Screening crystals that contain yttrium for a particular effective hole mass

Calculations with PBEsol in SIESTA 5.4.2 are used to identify which of 8 crystals that contain yttrium reaches an effective hole mass of 0.494 mₑ, within 0.070 mₑ. The candidates are treated one at a time. Relaxation of the crystal structures preceded these calculations and was carried out with LDA. The following table gives the band gap for every candidate, taken from earlier calculations.

```
candidate          band gap (eV)
YScTa2O8 (P2)                4.0
LaYAl2O6 (P-3m1)             3.6
YTaSi2O8 (I-4m2)             3.4
LaLu2YO6 (P-3m1)             3.2
Y2ScInN4 (R-3m)              0.7
LaY2ScSi4O14 (C2)            4.7
LaYSc2O6 (Cm)                3.2
Y6ScInN8 (C2/m)              0.4
```

For crystals that contain yttrium, earlier work suggests a general tendency: where the band gap is larger, the effective hole mass is mostly larger as well. The search makes use of this. The first candidate is YTaSi2O8, whose effective hole mass comes out as 2.323 mₑ. Too high, then. Moving to a smaller band gap leads to Y6ScInN8 (0.4 eV), for which the calculation returns 0.493 mₑ. That matches the target of 0.494 mₑ, so this crystal is the one being looked for.